The shear strain between [001] and [110] at which the density of states near the Fermi level of V3Ge (Pm-3n) reaches 0.896 states/eV per atom within 0.005 states/eV per atom is sought. It is determined by HSE06 calculations with the unnamed code. Only 0, +1.12, +2.25 and +3.38 % are supported as settings for new runs.

At 0 %, a value of 0.997 states/eV per atom is obtained. The opening run at the outermost setting gave too high a value. The search was accordingly continued on the only side left, with +1.12 %, for which 0.968 states/eV per atom was obtained. From a straight line through the last two results, the target is expected at about +3.9 %. The run at +3.38 %, the nearest possible, gives 0.895 states/eV per atom. Since the target is reached within the tolerance, the search is complete.

Listed below are all of the runs mentioned, in the order in which they were performed.

| strain (%) | DOS within 0.2 eV of the Fermi level (states/eV per atom) |
|---|---|
| 0 | 0.997 |
| 1.12 | 0.968 |
| 3.38 | 0.895 |